## Which of the crystals that contain molybdenum meets a mean nearest-neighbour distance target

The search covers 17 crystals that contain molybdenum. Sought: a mean nearest-neighbour distance of 2.0242 Å within 0.0300 Å, calculated with rVV10 in VASP, one candidate per run. Listed below, the mean atomic mass of every candidate, known beforehand.

```
candidate    structure  mean atomic mass (u)
NbMoS4            C2/m                  52.8
WMoTeS3           P3m1                  83.9
CrMoO6              Pm                  30.5
ReMoTe4             Pm                 132.1
ReMoSe4          P-6m2                  99.7
WMo3Te6Se2        P3m1                 116.3
CaMoGeO6          P312                  33.9
MoGePbO6          P312                  52.4
TiMoTe4          P-6m2                 109.0
WMoSe4            Pmma                  99.3
NbMoTe4          P-6m2                 116.5
MoTe2         P6_3/mmc                 117.0
SrMoGeO6          P312                  39.1
MoSi2           I4/mmm                  50.7
Nb2WMoSe6S2       Pmm2                  83.6
ZrMo3Te8            Pm                 116.7
Nb2WMoSe6S2         Pm                  83.6
```

For crystals that contain molybdenum, mean atomic mass and mean nearest-neighbour distance have mostly risen together in earlier results: a higher mean atomic mass, a larger mean nearest-neighbour distance. Candidates are picked accordingly.

Run 1: MoSi2. Result 2.6190 Å.

A lower mean atomic mass should lower the result. Candidate CrMoO6 (30.5 u) gives 1.7220 Å.

Linear estimate from the last two results: mean atomic mass about 37.3 u. Closest remaining candidate SrMoGeO6 (39.1 u) gives 2.0050 Å.

This crystal is the one sought. Search complete.